### Matching a desired band gap across crystals of space group I-42m

We sought which of 9 crystals of space group I-42m has a band gap of 2.606 eV, within 0.100 eV, calculating the band gap one candidate at a time with PBE+D3(BJ) in GPAW.

The previously known mean atomic masses of the candidates are collected in the following table.

<table>
<tr><th>candidate</th><th>mean atomic mass (u)</th></tr>
<tr><td>Ge3SnS8</td><td>49.42</td></tr>
<tr><td>CuIO4</td><td>42.41</td></tr>
<tr><td>Mg4TeSe2S</td><td>51.85</td></tr>
<tr><td>GeSn3S8</td><td>57.10</td></tr>
<tr><td>Cu2WS4</td><td>62.74</td></tr>
<tr><td>AuIO4</td><td>64.64</td></tr>
<tr><td>Li2AlGaI8</td><td>93.82</td></tr>
<tr><td>AlPO4</td><td>20.33</td></tr>
<tr><td>ZnCu2GeTe4</td><td>96.94</td></tr>
</table>

Since earlier results for crystals of space group I-42m show that a higher mean atomic mass mostly goes with a smaller band gap, the candidates are chosen with this in mind. The first candidate is AlPO4, with a calculated band gap of 4.625 eV. The value lies above the target, and the next candidate, Mg4TeSe2S, has a higher mean atomic mass of 51.85 u. It yields 2.554 eV. The search therefore ends with this crystal, which is the one that was sought.